Finding the strain along [010] under uniaxial stress that gives TaNbO5 (C2/m) a chosen transverse strain

At which strain along [010] under uniaxial stress does the transverse strain of TaNbO5 (C2/m) reach 0.23 %, to within 0.03 %? We answer this with PBE calculations in VASP 6.6.1. Keep in mind that runs can be done only at -2, -1, +1 and +2 %.

At +2 %, the first result is −0.14 %.

Our value is too low. It is known that a crystal that is stretched in one direction usually shrinks across it. Following that, we try −1 % and obtain 0.21 %. That is within the tolerance, which ends the search after two runs.